To find the biaxial strain in its plane for which the ionisation energy of GaIn3Se4 (single layer) equals 6.272 eV within 0.009 eV, we run a series of HSE06@PBE calculations in GPAW. All calculations start from structures that had already been relaxed with PBEsol. Runs are only possible at the following settings: 0, +1, +2 and +4 %.

We start at 0 %, which gives 6.368 eV. Next came +1 %, which gave 6.319 eV. It was chosen because the first run, made at the outermost setting, had produced a value that was too high, leaving only the settings on one side. From a linear estimate based on the last two runs, the target lies at about +2.0 %. Running at +2 %, the nearest available setting, yields 6.270 eV. This meets the tolerance, and the search ends here, having taken three runs in total.

All runs mentioned above appear in the table below, arranged in the order in which they were performed.

| strain (%) | ionisation energy (eV) |
|---|---|
| 0 | 6.368 |
| 1 | 6.319 |
| 2 | 6.270 |